**Screening antimony-doped crystals for a target substitution energy**

Among 11 antimony-doped crystals, one with a substitution energy of 6.2 eV (tolerance 0.3 eV) is sought. Candidates are calculated one after the other with r2SCAN in VASP 6.6.1.

The table below gives the distance to the site's neighbours of the candidates, as obtained in earlier calculations.

```
candidate,crystal structure,defect,mean distance to neighbours (Å)
YRu2Si2,I4/mmm,"Sb-doped, cell of 25 atoms",2.56
Zr3SiO8,Cmmm,"Sb-doped, cell of 24 atoms",2.12
SiGeO4,Cmmm,"Sb-doped, cell of 24 atoms",2.04
Ge3Sn3TeSe5,P3m1,"Sb-doped, cell of 36 atoms",3.10
W2MoN3,P-6m2,"Sb-doped, cell of 24 atoms",2.60
Ba2HfTiO6,Amm2,"Sb-doped, cell of 40 atoms",2.10
MgHgTeSe,R3m,"Sb-doped, cell of 32 atoms",2.73
MgHgSe2,P6_3mc,"Sb-doped, cell of 32 atoms",2.75
Zr2TaNbN4,Pmm2,"Sb-doped, cell of 32 atoms",2.37
Mg8SiGe3,Pm-3m,"Sb-doped, cell of 24 atoms",2.91
Zn5Te4S,R3m,"Sb-doped, cell of 40 atoms",2.89
```

For antimony-doped crystals, previous results indicate that the substitution energy is mostly lower where the distance to the site's neighbours is larger. This trend is used to choose candidates.

For Sb-doped Mg8SiGe3, the first crystal calculated, the result is 0.2 eV.

That is below the target, so we choose Sb-doped Ba2HfTiO6, whose distance to the site's neighbours of 2.10 Å is smaller. It gives 6.7 eV.

Following a straight line through the last two results, the target should lie near a distance to the site's neighbours of 2.16 Å. The closest remaining candidate, Sb-doped Zr3SiO8 at 2.12 Å, gives 7.3 eV.

For Sb-doped Zr3SiO8 the value moved the wrong way, which shows that the distance to the site's neighbours is not the only factor. The search continues from here. To bring the value down, we go to a larger distance to the site's neighbours. The candidate Sb-doped YRu2Si2, at 2.56 Å, gives 1.2 eV.

This is too low, so a crystal with a smaller distance to the site's neighbours is next: Sb-doped Zr2TaNbN4, whose distance to the site's neighbours is 2.37 Å. It gives 6.1 eV.

This crystal is the one sought, and the search ends with five runs in total.